Determination of the share of Sn replaced by Pb required for a target lattice parameter a in Si3Ge2Sn3C4 (Cm)

For Si3Ge2Sn3C4 (Cm), the share of Sn replaced by Pb required to bring the lattice parameter a to 6.4358 Å, within 0.0100 Å, was established by a series of r2SCAN calculations with VASP. The search is limited to the values 0, 33.3, 66.7 and 100 %, at which calculations can be performed.

A value of 6.1885 Å resulted from the initial run at 0 %. The first run was performed at an end of the range of settings and fell short of the target. The remaining candidates therefore lay on one side only, and the calculation was repeated with 33.3 %, giving 6.2848 Å. From a straight line through the two most recent points, the target is expected at about 86 %. The run at 100 %, the nearest available setting, yielded 6.4315 Å. The deviation from the target of 6.4358 Å is smaller than the tolerance, and the search was stopped at this point.